**Selecting from sheets that contain niobium by work function**

This section searches 11 sheets that contain niobium for one with a work function of 5.830 eV, within 0.090 eV, calculating one candidate at a time with PBEsol in VASP.

From earlier calculations, the mean nearest-neighbour distance of every candidate is already known, as listed below.

| candidate | mean nearest-neighbour distance (Å) |
|---|---|
| NbWO4 | 2.028 |
| Nb2CrS6 | 2.371 |
| TaNbSb2Se8 | 2.587 |
| TaNb3S8 | 2.453 |
| HfNbSe4 | 2.608 |
| TaNbS4 | 2.454 |
| NbSnSe4 | 2.611 |
| TaNbAl2Te8 | 2.759 |
| NbCoS4 | 2.305 |
| Nb3MoO8 | 2.043 |
| Nb3Se2S4 | 2.479 |

Among sheets that contain niobium, a larger mean nearest-neighbour distance has mostly gone with a smaller work function in earlier results, and the search uses this as a guide.

For Nb3MoO8, the first candidate, the result is 7.284 eV. The next candidate, TaNb3S8, has a larger mean nearest-neighbour distance (2.453 Å), as the last result was too high. It gives 6.088 eV. A straight line through the last two results puts the target at a mean nearest-neighbour distance of about 2.541 Å. Of the candidates left, TaNbSb2Se8 comes nearest (2.587 Å), and it gives 5.214 eV. The last two results, joined by a straight line, point to a mean nearest-neighbour distance of about 2.493 Å. Taking Nb3Se2S4 (2.479 Å), the closest remaining, gives 5.871 eV. That is close enough to 5.830 eV, so the search stops after four runs.